This search targets a phonon-limited hole mobility at 300 K across the stress of 58.68 cm²/(V s), within 1.00 cm²/(V s), for ZnS (zinc blende). The variable is the strain along [110] under uniaxial stress, and PBEsol calculations in Quantum ESPRESSO 7.5 supply each value. For the mobility, the bands were fitted to HSE06 in VASP, and the electron–phonon couplings come from a GGA in Quantum ESPRESSO. Only the settings -1, 0, +1 and +2 % enter the calculations, so the answer must come from among them.

The search starts at 0 %, where the result is 47.75 cm²/(V s). We need a second point to find the direction, as the result is too low. At +1 %, the calculation yields 55.92 cm²/(V s). The direction is right, but the step falls short. At +2 %, further along, we obtain 59.03 cm²/(V s). This meets the target of 58.68 cm²/(V s) within the tolerance, so no further runs are needed. The runs, interpolated, give exactly 58.68 cm²/(V s) at about +1.89 %.